This report covers a search among 15 crystals of two elements for a band gap of 12.3 eV within 0.3 eV. Each candidate is calculated separately with PBE0 in VASP 6.6.1. For guidance, the mean atomic mass of each candidate is known and tabulated here.

| candidate | mean atomic mass (u) |
|---|---|
| AgRh (WC type) | 105.4 |
| MgSe (zinc blende) | 51.6 |
| LiF (rock salt) | 13.0 |
| InPd (CsCl type) | 110.6 |
| MgS (wurtzite) | 28.2 |
| RbCl (rock salt) | 60.5 |
| Mg2Sn (antifluorite) | 55.8 |
| CsBr (zinc blende) | 106.4 |
| LiBr (rock salt) | 43.4 |
| SiO2 (P6_422) | 20.0 |
| Na2S (antifluorite) | 26.0 |
| TiSi (zinc blende) | 38.0 |
| RbBr (CsCl type) | 82.7 |
| GaSb (I-4m2) | 95.7 |
| CdTe (zinc blende) | 120.0 |

In earlier results for crystals of two elements, mean atomic masses and band gaps mostly moved in opposite directions: a higher mean atomic mass, a smaller band gap. This trend guides the selection here.

First candidate: SiO2. Calculated band gap: 8.3 eV. Too low. Moving to a lower mean atomic mass, LiF (13.0 u) is calculated and yields 12.4 eV. The value agrees with 12.3 eV within tolerance, which identifies this crystal as the one being searched for.